**Tuning the mean nearest-neighbour distance of CoGe (R-3m) by biaxial strain in the (11-20) plane**

For CoGe (R-3m), the biaxial strain in the (11-20) plane that gives a mean nearest-neighbour distance of 2.4370 Å, within 0.0010 Å, is sought with PBEsol calculations in GPAW. Runs can be made at -0.5, 0, +0.5 and +1 % and at no other settings.

Run one: +1 %, with 2.4447 Å.

So far the result is too high, and stretching a crystal usually moves its atoms apart. The search therefore moves to 0 %: 2.4369 Å. That meets the target of 2.4370 Å within tolerance. The search stops here, after two runs.